Using PBEsol in VASP 6.6.1, we determined the share of F replaced by Cl required for the electronic permittivity of CaF2 (fluorite) to equal 2.91 within 0.04. Runs are available at 0, 12.5, 62.5, 75 and 100 % and at no other settings.

We began at 100 %, which yielded 3.22. An extreme setting was used for the first run, and its value exceeded the target. The remaining candidates therefore all lay to one side of it. Moving to 75 % gave 3.02. From a linear estimate through the last two runs, the target should be reached at roughly 61 %. At 62.5 %, the closest accessible setting, the value was 2.92. The result is within the tolerance, and no further runs were needed. In total the search took three runs.